Among 10 crystals that contain molybdenum, one is sought whose formation energy lies within 0.03 eV/atom of −2.24 eV/atom. Candidates are calculated one after the other, using PBE in VASP. Below is the mean nearest-neighbour distance for every candidate. These values were calculated earlier.

| candidate | mean nearest-neighbour distance (Å) |
|---|---|
| VWMoSi6 (Fmm2) | 2.5888 |
| TaW2MoC4 (Pmm2) | 2.1970 |
| TaV2MoCN3 (P3m1) | 2.1211 |
| TiMo5 (P4/mmm) | 2.7257 |
| TaW2MoCN3 (P3m1) | 2.1783 |
| ZrNb3Mo2N6 (P3m1) | 2.2145 |
| WMoS6 (P4mm) | 2.2203 |
| NbMoN2 (P321) | 2.0623 |
| AlMoN (P4/nmm) | 2.3180 |
| La2ZnMo3O10 (I-4m2) | 2.0435 |

The choice is guided by earlier results for crystals that contain molybdenum. In these, a larger mean nearest-neighbour distance mostly comes with a higher formation energy. The search starts with TiMo5. The result is −0.09 eV/atom. Above the target. The search turns to La2ZnMo3O10, whose mean nearest-neighbour distance is 2.0435 Å, a smaller value. Its result is −2.24 eV/atom. This crystal is the one sought. The search ends.